Which of 12 films with (110) faces has a surface energy of 1.48 J/m², within 0.04 J/m²? The surface energy is calculated with MACE-MPA-0+D3(BJ) in MACE, one candidate at a time.

The mean nearest-neighbour distance of every candidate is known from previous calculations. Here they are.

```json
[
  {"candidate": "HfC(110)", "crystal structure": "zinc blende", "film": "10.7 Å", "mean nearest-neighbour distance (Å)": 2.1139},
  {"candidate": "SiGeO4(110)", "crystal structure": "I4_1md", "film": "4.3 Å", "mean nearest-neighbour distance (Å)": 1.7499},
  {"candidate": "AlSb(110)", "crystal structure": "zinc blende", "film": "8.7 Å", "mean nearest-neighbour distance (Å)": 2.6488},
  {"candidate": "MgSe(110)", "crystal structure": "rock salt", "film": "5.8 Å", "mean nearest-neighbour distance (Å)": 2.6522},
  {"candidate": "Cs2Pt3Se2S2(110)", "crystal structure": "Fmm2", "film": "11.2 Å", "mean nearest-neighbour distance (Å)": 2.6189},
  {"candidate": "Ga2GeS(110)", "crystal structure": "I-42d", "film": "7.9 Å", "mean nearest-neighbour distance (Å)": 2.3860},
  {"candidate": "SrLi4N2(110)", "crystal structure": "I4_1/amd", "film": "4.0 Å", "mean nearest-neighbour distance (Å)": 1.9679},
  {"candidate": "ZrSiO4(110)", "crystal structure": "I4_1/amd", "film": "4.7 Å", "mean nearest-neighbour distance (Å)": 1.7387},
  {"candidate": "CsLi2Cl3(110)", "crystal structure": "Cmcm", "film": "14.6 Å", "mean nearest-neighbour distance (Å)": 2.5071},
  {"candidate": "HfSiO4(110)", "crystal structure": "I4_1/amd", "film": "4.7 Å", "mean nearest-neighbour distance (Å)": 1.7342},
  {"candidate": "MgZnO2(110)", "crystal structure": "P4/mmm", "film": "4.2 Å", "mean nearest-neighbour distance (Å)": 2.1229},
  {"candidate": "GaAs(110)", "crystal structure": "zinc blende", "film": "10.2 Å", "mean nearest-neighbour distance (Å)": 2.4453}
]
```

Among films with (110) faces, a larger mean nearest-neighbour distance usually goes with a lower surface energy. The search uses this as a guide. The first candidate is Ga2GeS(110). Its surface energy comes out at 0.70 J/m². This is below the target. A candidate with a smaller mean nearest-neighbour distance should help, and SiGeO4(110) has one, at 1.7499 Å. Its result is 1.26 J/m². The result falls short. We turn to a crystal with a smaller mean nearest-neighbour distance: HfSiO4(110), at 1.7342 Å. Its result is 1.55 J/m². That is too high, so the next candidate should have a larger mean nearest-neighbour distance. The choice is ZrSiO4(110), whose mean nearest-neighbour distance is 1.7387 Å. It gives 1.46 J/m². It lies within the tolerance, so this is the crystal that was sought. The search took four runs.